Question: at which thickness of a film with (100) faces does the electron affinity of SiGeN2O (P2_1) reach 3.994 eV, within 0.020 eV? I answer it with PBEsol calculations in GPAW 26.7.0. The settings available to me are 4.8, 9.6, 14.4 and 19.2 Å, and no others.

At 19.2 Å the first run gives 3.860 eV. The first run already sat at an end of the available settings and gave a value that is too low. Only one direction is left to try. I took 9.6 Å, which gives 3.991 eV. Close enough to 3.994 eV. I stop the search after two runs.